Which of 15 crystals of four elements comes to an elastic constant C44 of 22.43 GPa, within 3.00 GPa? Calculations with PBEsol in VASP 6.6.1, made one candidate at a time, answer this. Earlier calculations give the volume per atom for every candidate, as shown below.

```
candidate   structure  volume per atom (Å³)
NaCeTi2O6       Fm-3m                  11.4
CdCu2SiTe4      I-42m                  27.4
Ba2NiMoO6       Fm-3m                  12.8
Sr2TiNbO6      P4/mmm                  12.4
RbAg2PS4        I-42m                  22.4
Mg4TiSnO8       F-43m                  10.9
MgZnCdTe3      P6_3mc                  31.8
MgAl4HgO8       F-43m                  10.2
RbHf2InO6      P4/mmm                  14.8
ZnCd2Te2Se      I-4m2                  30.1
Y2ScGaN4          R3m                  12.3
MgAlHC         P4/mmm                   9.9
K2Be2AsP        P-6m2                  21.3
Nb4AlSiN2       P-6m2                  13.5
Cs2AlInCl6      Fm-3m                  29.8
```

Among crystals of four elements, a larger volume per atom has mostly gone with a lower elastic constant C44 in earlier results. This guided the choice of candidates. A first calculation for MgAlHC gave 75.73 GPa. To bring the value down, I chose K2Be2AsP, whose volume per atom is larger at 21.3 Å³. Its result was 20.85 GPa. With this result inside the tolerance, this crystal is the one sought, found after two runs.